We search 12 crystals that contain scandium for one with a refractive index of 2.687, within 0.030, and calculate the refractive index with PBEsol in VASP for one candidate at a time.

Earlier calculations give the minimum direct gap for each candidate, as the table lists.

```
candidate  structure  minimum direct gap (eV)
ScZn2PN4         I-4                     3.11
YScN2           P3m1                     1.86
ScAlIn2N4       R-3m                     1.76
Ca2ScTaO6     P4/mmm                     1.93
Sc2Ge2O7        C2/m                     4.40
ScNbPb2O6       Pmm2                     2.32
ScAl2InO6      P-3m1                     3.09
Sc2GaInO6      P-3m1                     2.12
ScSbO4          Cmmm                     1.54
ScAlO3           R-3                     4.60
Ca2ScTaO6      Fm-3m                     3.12
ScSbO4           I-4                     3.55
```

The search relies on earlier results for crystals that contain scandium, in which a larger minimum direct gap mostly comes with a lower refractive index. First we calculate ScAlIn2N4 and obtain 2.902. The result is too high, so we move to a crystal with a larger minimum direct gap: ScNbPb2O6, with 2.32 eV. It gives 2.561. The linear estimate through the last two points is a minimum direct gap of 2.11 eV. The nearest candidate still open is Sc2GaInO6, with 2.12 eV. The result is 2.187. For Sc2GaInO6, the value moves the wrong way despite its minimum direct gap. So minimum direct gap is not the only factor, and the search continues. We are below the target and move to a smaller minimum direct gap: YScN2, at 1.86 eV, yields 2.690. With this result the crystal matches 2.687, and the search stops after four runs.